**Adjusting biaxial strain in the (0001) plane to set the density of CoRu3Mo3 (R3m)**

Calculations with PBEsol in the unnamed code were used to find the biaxial strain in the (0001) plane at which the density of CoRu3Mo3 (R3m) came to 10.923 g/cm³, to within 0.030 g/cm³. Runs were available for -1.5, 0, +1.5 and +3 %, and only for these.

Starting at 0 %, the calculation returned 11.149 g/cm³.

It is known that stretching a crystal usually lowers its density. With the value too high, +3 % was chosen next and gave 10.719 g/cm³.

From the last two runs, a linear estimate placed the target near +1.6 %. Since +1.5 % was the closest available setting, it was used, giving 10.928 g/cm³.

With this the target of 10.923 g/cm³ was met within the tolerance, and the search stopped.